This brief looks for the shear strain between [010] and [001] at which Ta2O5 (Cm) has an effective electron mass of 2.500 mₑ, to within 0.030 mₑ. The calculations use r2SCAN and are run with VASP 6.6.1. For reference, the available settings are 0, +1.5, +3 and +4.5 %, and no others.

Starting at 0 %, the calculation gives 2.316 mₑ. Since the first run already used the outermost setting and fell short, only one side of the range is left to try. With +1.5 %, the value comes out at 2.333 mₑ. The target is still ahead in the same direction. A run at +3 % gives 2.407 mₑ. A straight line through the last two runs reaches the target at about +4.9 %. The nearest available setting is +4.5 %, which gives 2.552 mₑ. Between +3 % and +4.5 %, two adjacent settings, the result passes the target of 2.500 mₑ without landing within the tolerance. The nearer one is +4.5 %, which gives 2.552 mₑ. A linear estimate places the target at about +4.0 %.